This section finds the share of Ga replaced by Al that gives GaIr (CsCl type) a density of 14.149 g/cm³, within 0.100 g/cm³. All runs used PET-OMAD-S as implemented in UPET. Only 0, 25, 50, 75 and 100 % are available as settings for the runs.

The run at 100 % gives 13.630 g/cm³.

An extreme setting was tried first. It gave a value that was too low, which left settings on one side only. The second run, with 75 %, gave 14.192 g/cm³.

The result is close enough to 14.149 g/cm³, so no further runs were needed.